We seek, among 12 crystals of space group C222, one whose volume per atom is 33.184 Å³ within 0.800 Å³, calculating the volume per atom of one candidate at a time with r2SCAN in VASP.

Candidates and their known mean atomic mass:

| candidate | mean atomic mass (u) |
|---|---|
| Cd6Te4SeS | 108 |
| YNb2V4Sn6 | 92 |
| CuAuSn8 | 121 |
| Mg2ZnCd3Te6 | 101 |
| AlIn2Sb3 | 104 |
| TiTaV2Si8 | 46 |
| Si3GeC2 | 30 |
| Zr3HfS8 | 59 |
| Ta2WSi6 | 79 |
| GePb2O6 | 65 |
| W2MoSn6 | 131 |
| AlGaIn4Bi4P2 | 121 |

Trend for crystals of space group C222 from earlier results: higher mean atomic mass, mostly larger volume per atom. The candidates are chosen accordingly.

1. Starting with Zr3HfS8, the volume per atom comes out as 23.897 Å³.
2. Since the last result is too low, the next candidate has a higher mean atomic mass: Mg2ZnCd3Te6, at 101 u, giving 33.542 Å³.

This crystal is the one sought, and the search ends.